The question here concerns CsSnIBr2 (P4/mmm): what strain along [110] under uniaxial stress brings its minimum direct gap to 1.458 eV, give or take 0.005 eV? Calculations with B3LYP, carried out in PySCF 2.15.1, provide the answer. Before these calculations, the crystal structures had been relaxed with a different method, namely r2SCAN. The settings available for the runs are limited to -2, -1, 0, +1 and +2 %.

The search opens with a run at +1 %, and the result is 1.534 eV. So far the value is above the target. To learn which way to go, we make a second run at 0 %, and it returns 1.507 eV. A linear estimate from the last two runs places the target at roughly -1.8 %, so the next run is at the nearest available setting, -2 %. It gives 1.456 eV. With this result inside the tolerance, the search stops, having taken three runs in total.